Out of 12 crystals of space group Pm-3m, one with a transverse speed of sound of 2.51 km/s is sought, within 0.10 km/s. Each candidate is calculated in turn with PBEsol in VASP. For each candidate, the volume per atom is already known from previous calculations. The table lists these values.

```json
[
  {"candidate": "La3InN", "volume per atom (Å³)": 25.97},
  {"candidate": "Sr3CdF8", "volume per atom (Å³)": 15.23},
  {"candidate": "Lu3TiN4", "volume per atom (Å³)": 12.07},
  {"candidate": "Pb4SeS3", "volume per atom (Å³)": 26.48},
  {"candidate": "TaNb3B4", "volume per atom (Å³)": 11.94},
  {"candidate": "Ca3SnSe4", "volume per atom (Å³)": 25.66},
  {"candidate": "RbK3I4", "volume per atom (Å³)": 44.67},
  {"candidate": "MgFe3O4", "volume per atom (Å³)": 9.56},
  {"candidate": "Co4N", "volume per atom (Å³)": 9.88},
  {"candidate": "Ag4BrCl3", "volume per atom (Å³)": 20.88},
  {"candidate": "MgCo3C", "volume per atom (Å³)": 10.37},
  {"candidate": "Li4H3Cl", "volume per atom (Å³)": 11.21}
]
```

For crystals of space group Pm-3m, earlier results show that the transverse speed of sound is mostly lower where the volume per atom is larger. This helps in choosing which candidate to try.

Pb4SeS3 is calculated first. The result is 2.00 km/s. The result is below the target. A crystal with a smaller volume per atom is next, Ca3SnSe4 at 25.66 Å³, and it gives 2.64 km/s. The value lies above the target, so the next candidate needs a larger volume per atom. La3InN, with 25.97 Å³, gives 2.56 km/s. That matches the target of 2.51 km/s, so this is the crystal sought. The search stops here.